Which of these 16 crystals of space group I-4m2 has a volume per atom of 27.73 Å³, within 0.80 Å³? We'll check them one by one, using PBE in the unnamed plane-wave code.

For each candidate we already know the mean atomic mass. Here it is:

```
candidate  mean atomic mass (u)
Ga8H                         62
InSb                        118
Ga2B3As5                     55
ZnS                          49
InAs                         95
Zn8H                         58
BC5                          12
Ag2PdS2                      77
Al2BP3                       26
KGe3                         64
CdS                          72
InP                          73
AgCl                         72
Mo3H                         72
MgH4                          6
ZnCd2Te3                    112
```

Earlier results on crystals of space group I-4m2 tell us something. Mean atomic masses and volumes per atom mostly rise together there. A higher mean atomic mass points to a larger volume per atom. That guides the search.

1. First candidate: Mo3H. Result: 12.61 Å³.
2. That's below the target. We go for a higher mean atomic mass: InSb, with 118 u. Result: 28.31 Å³.

That is within the tolerance of the target. So we have found it, after two runs.